The density of crystals that contain silver and selection of a candidate with the target value

For a set of 9 crystals that contain silver, a candidate with a density of 5.776 g/cm³, within 0.400 g/cm³, was sought. The calculations were performed with the unnamed plane-wave code and r2SCAN+SOC, one candidate at a time.

The candidates are listed below together with their known mean atomic mass.

| candidate | structure | mean atomic mass (u) |
|---|---|---|
| Cu2Ag | P4/nmm | 78 |
| AgAu | Pmmn | 152 |
| AgBSe2 | I-42d | 69 |
| TiAgRuW | P4mm | 110 |
| Na7Ag2P3 | C2/m | 39 |
| InCu2Ag | F-43m | 87 |
| Sc3AgAs2Se2 | P-4m2 | 69 |
| ZnAg2SiSe2S2 | C2 | 66 |
| AgPt | Pmmn | 151 |

Among crystals that contain silver, a higher mean atomic mass has been found in earlier results to go mostly with a higher density, and the selection was guided accordingly.

The search was started with ZnAg2SiSe2S2, giving 4.945 g/cm³. A crystal with a higher mean atomic mass was required, since the result was too low. For AgBSe2, with 69 u, the calculation yielded 6.010 g/cm³. This crystal matches the target of 5.776 g/cm³ within the tolerance and was accordingly taken as the result of the search.